## Determination of the pressure at which TiCo6Mo (P-6m2) attains a target lattice parameter a

The question addressed was at which pressure the lattice parameter a of TiCo6Mo (P-6m2) attains 4.99 Å, within 0.01 Å. It was answered by PET-OMat-S calculations performed with UPET. Runs are available at 0, 4, 8 and 16 GPa only.

The search was started at 0 GPa. The result was 5.09 Å. A value that is too high has been obtained up to this point. Since pressure usually shortens the lattice parameters, the setting 4 GPa is selected next, and the result is 5.06 Å. Drawing a straight line through the last two points yields about 13.3 GPa for the target. The next run was therefore performed at 16 GPa, giving 4.98 Å. The target of 4.99 Å is thus met within the tolerance, and the search is ended after three runs.